## A search by Debye temperature among crystals of space group R3

We search 15 crystals of space group R3 for one whose Debye temperature equals 327.5 K within 20.0 K. Each candidate in turn gets a calculation with PET-OMat-S in UPET 0.3.1. The known mean atomic mass of all candidates appears in the following table.

```
candidate,mean atomic mass (u)
MnFeCo6Si8,43.07
Mg2ZrSnS6,45.09
Li7VO6,13.97
Si3Ge3N8,29.59
Si3Sn3N8,39.46
LiHf2FeO6,51.58
Co6NiPdSi8,46.46
TaWMoN3,83.79
Co7NiSi8,43.49
Si3Pb3N8,58.42
Al5GaN6,24.06
Cr2AlGaO6,29.67
Sc3AlGa4S12,41.27
AlFe3O6,29.05
Ru4SiSn3,98.56
```

Earlier results for crystals of space group R3 guide the search. In these crystals, the Debye temperature is mostly lower when the mean atomic mass is higher. A first calculation for AlFe3O6 yields 684.8 K. A higher mean atomic mass should bring the value down, so we try Si3Pb3N8 (58.42 u) and find 359.3 K. The result lies above the target. We therefore turn to TaWMoN3, whose mean atomic mass of 83.79 u is higher, and obtain 552.9 K. TaWMoN3 does not follow the rule of thumb: its result lies further from the target, so more than the mean atomic mass matters. Since the value is too high, we choose Ru4SiSn3, with a higher mean atomic mass of 98.56 u. The calculation gives 311.7 K. This value meets the target of 327.5 K, so the search has found its crystal.